Which of 12 crystals of three elements has a band gap of 5.53 eV, within 0.20 eV? We calculate the band gap for one candidate at a time, with HSE06@PBE in GPAW. Before these calculations, the structures had been relaxed with a different method, r2SCAN.

The mean atomic mass of every candidate is already known:

| candidate | mean atomic mass (u) |
|---|---|
| ZnHgS2 (R3m) | 82.5 |
| Si2SnN4 (P2_1/m) | 33.0 |
| ZrHfO4 (R-3m) | 55.6 |
| Ge4SnTe5 (Cm) | 104.7 |
| Cd4Te3S (Cm) | 108.1 |
| ZrSiO4 (P4/nbm) | 30.6 |
| MgSiO3 (Cm) | 20.1 |
| LuTaO4 (P-4m2) | 70.0 |
| Rb2SnCl6 (Fm-3m) | 55.8 |
| RbHO (Cmcm) | 34.2 |
| CaMg2Sb2 (P-3m1) | 66.4 |
| Ta2Nb4O15 (Cm) | 46.4 |

Earlier results for crystals of three elements show that those with a higher mean atomic mass mostly have a smaller band gap. We use this to guide the choice.

We start with Ge4SnTe5. Its band gap comes out as 0.62 eV. That is too low, so the next crystal should have a lower mean atomic mass: ZrSiO4, with 30.6 u. It gives 5.48 eV. This is the crystal we were looking for.